This entry searches 8 films with (11-20) faces for a work function of 4.2 eV within 0.1 eV, calculating one candidate at a time by r2SCAN+SOC in the unnamed code. The following table collects the mean nearest-neighbour distances of the candidates, taken from earlier calculations.

```
candidate,crystal structure,film,mean nearest-neighbour distance (Å)
Si6GeC(11-20),R3m,9.2 Å,2.169
BaPdAs(11-20),P-6m2,8.6 Å,2.734
MoP(11-20),WC type,8.1 Å,2.410
Mg2PtSn(11-20),P6_3/mmc,11.5 Å,2.684
AgPtBi2(11-20),P-3m1,8.9 Å,2.781
SrAlGe(11-20),P-6m2,12.9 Å,2.781
Zr2S(11-20),CdI2 type,3.5 Å,2.579
V6Mo(11-20),R-3,16.7 Å,2.503
```

For films with (11-20) faces, earlier results show that a smaller work function mostly comes with a larger mean nearest-neighbour distance. This guides my choice among the candidates.

1. BaPdAs(11-20) comes first and gives 3.2 eV.
2. To bring the value up I take MoP(11-20), whose mean nearest-neighbour distance of 2.410 Å is smaller. It yields 4.6 eV.
3. The linear estimate through the last two points is a mean nearest-neighbour distance of 2.503 Å. The nearest candidate still open is V6Mo(11-20), with 2.503 Å. The result is 4.2 eV.

The search is complete after three runs, since this is the crystal sought.